Searching among crystals that contain aluminium for a given formation energy

Among 13 crystals that contain aluminium, we look for one whose formation energy is -1.48 eV/atom, to within 0.06 eV/atom. Each candidate is calculated in turn with r2SCAN, using VASP.

For each candidate, the volume per atom is already known from previous calculations, and the table below gathers them.

```
candidate       structure  volume per atom (Å³)
Al3GaIn2Sb6            Cm                31.206
AlGa2As2P              Cm                21.926
MgAlAu2          P6_3/mmc                17.815
AlW2Mo               Imm2                15.522
Al2In4Sb3N3          P3m1                21.101
Al2Ga3InSb4As2         C2                22.629
AlB2PN2             I-4m2                 9.351
Al2GaIn3N6           P3m1                13.135
Sc3AlInN5            Cmcm                11.158
Nb3Al2W3C4           P3m1                12.921
Al4TeSeO4            Cmmm                12.998
Al2CuAgTe4           Ama2                29.266
Sc3Al2InN6           Pmm2                10.675
```

Earlier results for crystals that contain aluminium show that those with a larger volume per atom mostly have a higher formation energy. This guides the choice of the next candidate.

We begin with Al2CuAgTe4 and obtain -0.36 eV/atom. Too high. Following the rule of thumb, we choose AlW2Mo, whose volume per atom of 15.522 Å³ is smaller, and find -0.01 eV/atom. With AlW2Mo the value moved the wrong way. The volume per atom guides the search, but it does not decide everything, and we carry on. Since the value is too high, the next candidate is Sc3Al2InN6, with a smaller volume per atom of 10.675 Å³. Its result is -1.47 eV/atom. This crystal is therefore the one we were looking for.